Question: which of 10 crystals that contain oxygen has a density of 4.4 g/cm³, within 0.2 g/cm³? Method: PBEsol in VASP, one candidate per run. For all candidates, the mean atomic mass is known in advance. It is listed here.

| candidate | structure | mean atomic mass (u) |
|---|---|---|
| TaNbO5 | Pmn2_1 | 50.6 |
| TaNbAl2O8 | Cm | 38.0 |
| NaNb2HO6 | R3 | 30.6 |
| BaZr2PbO6 | P4/mmm | 62.3 |
| La2ScTaO7 | Cmmm | 56.0 |
| SrO | P6_3/mmc | 51.8 |
| ZrHfW2N4O4 | Cm | 63.1 |
| TaSO | Pmn2_1 | 76.3 |
| GaAgO2 | P3m1 | 52.4 |
| HfCdO3 | R-3 | 67.8 |

Earlier data on crystals that contain oxygen link the mean atomic mass to the density. A higher mean atomic mass there mostly means a higher density. This directs the search.

The search starts with BaZr2PbO6. The result is 7.2 g/cm³. The result is above the target. The next candidate should have a lower mean atomic mass. TaNbAl2O8, at 38.0 u, gives 5.4 g/cm³. This is too high. A crystal with a lower mean atomic mass is next: NaNb2HO6, with 30.6 u. It gives 4.3 g/cm³. The search ends with this crystal, after three runs. Its result is within the tolerance.